We want the biaxial strain in the (001) plane at which Nb2CN (Imm2) has a mean nearest-neighbour distance of 2.247 Å, with a tolerance of 0.001 Å. Each run is a PBE calculation in CP2K. The available settings are 0, +0.5, +1 and +1.5 %. Values between them cannot be run.

The first run, at 0 %, gives 2.241 Å. At this point the result is too low. It is known that stretching a crystal usually moves its atoms apart. Applying this, the next setting is +0.5 %, and the run gives 2.244 Å.

A linear estimate from the last two runs puts the target near +1.00 %. We use the closest available setting, +1 %. It gives 2.247 Å. The value is close enough to the target of 2.247 Å, so no further run is needed.